Search across films with (11-20) faces for a given surface energy

The aim is to find, among 11 films with (11-20) faces, one with a surface energy of 0.631 J/m² within 0.060 J/m². Candidates are calculated one by one using LDA in GPAW 26.7.0. The mean nearest-neighbour distance of each candidate is known from earlier calculations and is listed below.

\begin{tabular}{lrrr}
\hline
candidate & crystal structure & film & mean nearest-neighbour distance (Å) \\
\hline
ZrB2(11-20) & P6/mmm & 6.3 Å & 1.973 \\
CdHgTeS(11-20) & P3m1 & 8.7 Å & 2.526 \\
CaBe2As2(11-20) & P-3m1 & 9.5 Å & 2.351 \\
Pb2TeSe(11-20) & R-3m & 8.8 Å & 2.874 \\
Zn2AsBr(11-20) & R3m & 8.1 Å & 2.363 \\
Co2NiGe2(11-20) & P3m1 & 7.7 Å & 2.314 \\
Al2InSb3(11-20) & P3m1 & 6.6 Å & 2.659 \\
Ge2SnTe2Se(11-20) & P3m1 & 6.2 Å & 2.631 \\
Al2SbAs(11-20) & R3m & 14.6 Å & 2.482 \\
ZnCu(11-20) & R-3m & 3.9 Å & 2.465 \\
CrAgTeSe(11-20) & R3m & 5.6 Å & 2.510 \\
\hline
\end{tabular}

In earlier results for films with (11-20) faces, crystals whose mean nearest-neighbour distance is larger mostly have a surface energy that is lower. This trend steers the search.

The calculation for ZrB2(11-20), the first candidate, yields a surface energy of 3.969 J/m². The result lies above the target. We therefore move to a larger mean nearest-neighbour distance and try Al2InSb3(11-20) (2.659 Å), which gives 0.653 J/m². This is the crystal the search was looking for, so it ends here.